We search 8 crystals that contain manganese for a maximum atomic spin moment of 4.200 μB, with a tolerance of 0.070 μB. Candidates are calculated one by one using PBEsol in Quantum ESPRESSO.

For each candidate the volume per atom is already known from previous calculations, as shown below.

| candidate | structure | volume per atom (Å³) |
|---|---|---|
| MnCoTe | half-Heusler | 16.192 |
| MnCdTeSe | R3m | 29.010 |
| MnSeO3 | Pnma | 12.006 |
| LiMgMn3ZnO8 | R3m | 9.768 |
| Mn3InAuO8 | Cm | 11.006 |
| MnFeP | P4/nmm | 11.238 |
| Mn2CoSi | F-43m | 10.666 |
| MnCO3 | R-3c | 10.093 |

Within crystals that contain manganese, earlier results show that the maximum atomic spin moment is mostly larger when the volume per atom is larger. Candidates are chosen with this in mind.

1. Starting with MnSeO3, we get 4.094 μB.
2. The value is too low. MnCoTe, with a larger volume per atom of 16.192 Å³, comes next and gives 3.374 μB.
3. MnCoTe went the wrong way relative to the target. The volume per atom does not tell the whole story, so the search continues. Since the value is below the target, the next choice is MnCdTeSe, whose volume per atom is larger at 29.010 Å³. The result is 4.239 μB.

This crystal meets the target of 4.200 μB, and the search stops here.